The share of Cd replaced by Zn at which the density of Cd8TeSe3S4 (Pm) reaches 4.709 g/cm³, within 0.010 g/cm³, is sought by calculations with PBE in the unnamed code. Only the settings 0, 12.5, 50, 87.5 and 100 % are available for runs.

A first run is made at 50 % and gives 4.920 g/cm³.

The value exceeds the target. Since the direction is not known from a single run, a second run is made at 100 %, giving 4.685 g/cm³.

The target is enclosed by the runs at 50 % and 100 %, so 87.5 % is calculated next and gives 4.745 g/cm³.

4.709 g/cm³ is bracketed by the results for 87.5 % and 100 %, two neighbouring settings, but neither result is within the tolerance, so no setting is found. The nearest result, 4.685 g/cm³, was obtained for 100 %. Interpolation along a straight line between the two gives about 95 %.